The aim is to find the biaxial strain in the (001) plane at which the electronic permittivity of Ca2H2BrCl (P4mm) reaches 3.93, within 0.01. Calculations with PBE+D3(BJ) in Quantum ESPRESSO are used to answer this. At settings other than -3, -2, -1 and 0 %, no runs could be done.

A first run at 0 % results in 3.99. With the first run at the limit of the range and its value too high, only the settings on the far side were left to try. -2 % came next and gave 3.93. This is within the tolerance, so the search ended after two runs.